We search for the share of O replaced by S that brings the lattice parameter a of MgZnCd2O4 (Amm2) to 3.9241 Å within 0.0300 Å, using MACE-MPA-0 in MACE. We can run calculations only at 0, 25, 50, 75 and 100 %.

At 50 %, the first run yields 3.8150 Å. The value falls short of the target. A single run gives no direction, so we try 0 % next and get 3.4274 Å. The linear estimate from the last two runs puts the target near 64 %. We run the closest setting, 75 %, and get 3.9388 Å. The result lies within the tolerance, which ends the search after three runs.